### Finding the share of La replaced by Sc that gives LaSiGe (I-4m2) a target volume per atom

Question: at which share of La replaced by Sc does the volume per atom of LaSiGe (I-4m2) reach 22.141 Å³, within 0.200 Å³? Calculations with PET-OMAD-S in UPET answer it. Calculations can be done at 0, 25, 50, 75 and 100 % and at no other settings.

First run at 25 %: 21.122 Å³.

This is below the target. With a single run the direction is unclear, so 75 % is tried next: 19.056 Å³.

From the last two runs, a straight line points to about 0 %. Running at the nearest setting, 0 %, gives 22.046 Å³.

That is close enough to the target of 22.141 Å³, and the search stops after three runs.